For WS2 (P6_3/mmc), we look for the share of S replaced by Te giving a bulk modulus of 42.63 GPa, accepting results within 0.60 GPa. The calculations use rVV10 in the unnamed code. Runs are possible at 0, 37.5, 62.5, 75 and 100 % and at no other setting.

The first run, at 0 %, gives 60.21 GPa. The first run used a setting at the end of the available range, and its result was too high. Only settings on one side therefore remain, and the next to try is 37.5 %, which gives 49.32 GPa. A linear estimate from the last two results puts the target at roughly 61 %, so the next run is at 62.5 %. It gives 44.40 GPa. The last two runs, joined by a straight line, point to about 71 %. Running at the nearest available setting, 75 %, gives 42.28 GPa. This meets the target of 42.63 GPa within the tolerance, which concludes the search.

For reference, the runs are tabulated below in the sequence in which they were made.

```
share replaced (%)  bulk modulus (GPa)
0                                60.21
37.5                             49.32
62.5                             44.40
75                               42.28
```